Using BLYP in VASP, candidates among 13 crystals of space group R3m are calculated one by one until one has a band gap within 0.10 eV of 0.51 eV. The crystal structures were relaxed beforehand with another method, PBEsol.

Already available for every candidate is its mean atomic mass:

| candidate | mean atomic mass (u) |
|---|---|
| BaSrZr2O6 | 50.3 |
| InAgAu | 139.9 |
| NaAg3Sb4Se7S | 88.7 |
| ZnSnSbAs | 95.2 |
| TlBAsP | 80.3 |
| Na4Sb4Se7S | 72.7 |
| ScAlN2 | 25.0 |
| ZrSi2N4 | 29.1 |
| YZnGaO4 | 41.1 |
| In5AsP4 | 77.3 |
| GeS | 52.3 |
| GeTe | 100.1 |
| AlInCdO4 | 45.5 |

Guide for the choice: in earlier results for crystals of space group R3m, the band gap is mostly smaller where the mean atomic mass is higher.

Starting with BaSrZr2O6, the result is 3.46 eV. Above the target: a higher mean atomic mass is needed, and InAgAu, at 139.9 u, gives 0.00 eV. Too low. Next is GeTe, chosen for its lower mean atomic mass of 100.1 u, and it gives 0.46 eV. Here the crystal meets the target of 0.51 eV, and no further candidates need checking.